From 8 crystals that contain hafnium, a crystal is to be identified whose formation energy is -3.3245 eV/atom, within 0.0700 eV/atom. The formation energy is obtained one candidate at a time from SevenNet-0 calculations in SevenNet 0.13.0. The table below lists the mean nearest-neighbour distance of each candidate, as obtained in earlier calculations.

| candidate | mean nearest-neighbour distance (Å) |
|---|---|
| HfTiO4 (Pmmm) | 2.01 |
| Zr2Hf2TaNbN6 (C2) | 2.23 |
| Hf2NO (R-3m) | 2.24 |
| Li6Hf2S7 (C2/c) | 2.48 |
| SrLiLaHf3O9 (P3m1) | 2.12 |
| ZrHfGe2O8 (I-4m2) | 1.83 |
| HfAg3 (Cu3Au type) | 2.97 |
| ZrHfCN (R3m) | 2.30 |

The choice is guided by earlier results for crystals that contain hafnium: where the mean nearest-neighbour distance is larger, the formation energy is mostly higher as well.

1. The first crystal calculated is HfAg3, with a result of 0.0189 eV/atom.
2. Since the value is too high, a candidate with a smaller mean nearest-neighbour distance is chosen, namely HfTiO4 (2.01 Å). The calculation gives -3.2762 eV/atom.

This crystal therefore satisfies the condition, and the search ends after two runs.